The task is to determine the biaxial strain in the (010) plane that brings the in-plane stress of YTaO4 (P2_1) to 2.73 GPa, allowing a deviation of 0.30 GPa. Each run is a PBE calculation in VASP. Consider only -1, -0.5, +0.5 and +1 %, since runs at any other setting are not possible here.

We begin at +0.5 % and obtain 1.29 GPa. The current result is too low. It is known that more stretching needs more tensile stress. The search therefore moves to +1 %, which gives 2.55 GPa. The value is accepted. In total, two runs were made.